Finding a crystal with a set electron affinity among films that contain silicon

We searched 12 films that contain silicon for one with an electron affinity of 3.4 eV (within 0.1 eV). Candidates were calculated one after another with PBEsol in the unnamed plane-wave code. Values of band gap for all candidates were available from earlier calculations:

| candidate | crystal structure | film | band gap (eV) |
|---|---|---|---|
| SiGeSn(11-20) | P3m1 | 4.2 Å, H-capped | 1.810 |
| Si2Ge3Sn(11-20) | P3m1 | 8.1 Å, H-capped | 1.102 |
| ThSiO4(110) | I4_1/amd | 12.6 Å | 4.299 |
| Si2GeC(11-20) | R3m | 3.4 Å | 0.662 |
| Si3Ge4C(11-20) | R3m | 3.7 Å | 0.599 |
| TiSiO4(001) | P2_1 | 4.8 Å | 1.025 |
| SiGe(0001) | R-3m | 12.8 Å, H-capped | 0.908 |
| Ag2SiSe3(100) | Cmc2_1 | 18.0 Å | 0.920 |
| WSiC2(11-20) | P3m1 | 4.6 Å | 0.196 |
| Si3Ge(11-20) | R3m | 15.5 Å, H-capped | 0.715 |
| Cs2SiF6(110) | Fm-3m | 6.3 Å | 6.515 |
| Rb2SiI5Br(100) | I4mm | 7.9 Å | 0.693 |

We used a trend from earlier results for films that contain silicon: those with a larger band gap mostly have a smaller electron affinity.

For ThSiO4(110), the first candidate, the result was 2.8 eV.

Too low. The next candidate, Si2Ge3Sn(11-20), had a smaller band gap of 1.102 eV and came out at 3.4 eV.

This was the crystal we were looking for, so the search ended after two runs.